# Identification of a crystal with a given shear modulus among crystals of three elements

The target is a shear modulus of 30 GPa, with a tolerance of 2 GPa, and the candidates are 10 crystals of three elements. Their shear modulus is calculated individually with PET-OMat-S in UPET.

The following table lists the candidates together with their volume per atom, taken from earlier calculations.

| candidate | structure | volume per atom (Å³) |
|---|---|---|
| Pb2TeS | P4/mmm | 31.540 |
| NiPdSi2 | P4mm | 13.024 |
| GeSnO4 | F-43m | 25.096 |
| CaRu4Sb12 | Im-3 | 24.386 |
| Co2RhRu | P4/mmm | 12.290 |
| BaPb2S3 | P-3m1 | 29.226 |
| Fe3Co3Ni2 | P2/c | 11.163 |
| Fe2CoPd3 | Amm2 | 13.717 |
| SiGe2Pb | Cm | 27.289 |
| Si2PbN4 | P2_1/m | 13.250 |

In earlier results for crystals of three elements, the volume per atom and the shear modulus mostly move in opposite directions, a larger volume per atom corresponding to a lower shear modulus. This trend directs the search. For Fe3Co3Ni2, the first candidate, the calculation gives 63 GPa. Too high a result calls for a larger volume per atom. The candidate CaRu4Sb12, at 24.386 Å³, gives 39 GPa. By a linear estimate, the target corresponds to a volume per atom of about 29.345 Å³. The candidate nearest to this, BaPb2S3 at 29.226 Å³, yields 26 GPa. The last two results, connected by a straight line, point to a volume per atom of about 27.737 Å³. The next candidate is therefore SiGe2Pb, whose volume per atom of 27.289 Å³ is closest. Its result is 29 GPa. With this result the search among the crystals is complete, after four runs.